Question: at which pressure does the mean nearest-neighbour distance of HfTi6C7 (R-3m) reach 2.1751 Å, within 0.0010 Å? Calculations with MACE-MPA-0 in MACE are used to answer it. Runs are available only at 0, 4, 8 and 12 GPa.

The first run, at 12 GPa, gives 2.1556 Å.

Current result: too low. It is known that pressure usually brings the atoms closer together. That points to 4 GPa, which gives 2.1748 Å. This lies within tolerance of the target of 2.1751 Å, and the search ends after two runs.